We are looking among 11 crystals of space group F-43m for one with a formation energy of −0.775 eV/atom, give or take 0.100 eV/atom. Each candidate is calculated separately with PBE in Quantum ESPRESSO 7.5.

The table shows the mean nearest-neighbour distance of every candidate, taken from earlier calculations.

```
candidate   mean nearest-neighbour distance (Å)
RbSrLaWO6                                  2.21
LiInCdNi                                   2.76
HfSiO4                                     1.68
NaLiTi4O8                                  2.03
Li2InNi                                    2.69
Li2AlAg                                    2.73
CsKTeCl6                                   2.84
BaSrZrTiO6                                 2.18
ZrSiO4                                     1.69
Mg4SiSnO8                                  1.89
TiSiO4                                     1.66
```

Earlier results for crystals of space group F-43m show that those with a larger mean nearest-neighbour distance mostly have a higher formation energy. We use this to choose the next candidate.

1. For HfSiO4, the first candidate, the formation energy is −3.068 eV/atom.
2. The result falls short, so we pick Li2InNi, whose mean nearest-neighbour distance is larger at 2.69 Å. We get −0.207 eV/atom.
3. Since that is too high, we choose RbSrLaWO6, with a smaller mean nearest-neighbour distance of 2.21 Å, and obtain −2.580 eV/atom.

Look at the interval first. The rule and the results put the wanted mean nearest-neighbour distance between 2.21 Å and 2.69 Å. Then look at what is still untried: none of it lands in that interval. That leaves Li2InNi as the closest result, at −0.207 eV/atom, after three runs.